Which of 8 crystals of space group R-3m that contain carbon has a Fermi velocity of 6.0 ×10⁵ m/s, within 0.2 ×10⁵ m/s? To answer this, we run PBEsol calculations in SIESTA 5.4.2, one candidate at a time. Before these calculations, we relax the crystal structures with PBE.

For every candidate, the mean atomic mass is already known. The table shows these values.

| candidate | mean atomic mass (u) |
|---|---|
| TiNbC2 | 41 |
| NbVC2 | 42 |
| Ti2C | 36 |
| TiWC2 | 64 |
| HfTaC2 | 96 |
| HfCrC2 | 64 |
| TaWC2 | 97 |
| Nb2CN | 53 |

For crystals of space group R-3m that contain carbon, earlier results link a higher mean atomic mass to a higher Fermi velocity in most cases, and this guides the choice.

Our first calculation treats TaWC2 and gives a Fermi velocity of 7.4 ×10⁵ m/s. To bring the result down, we look for a crystal with a lower mean atomic mass. TiWC2, at 64 u, gives 5.9 ×10⁵ m/s. The result falls within the tolerance, so this is the crystal the search is after.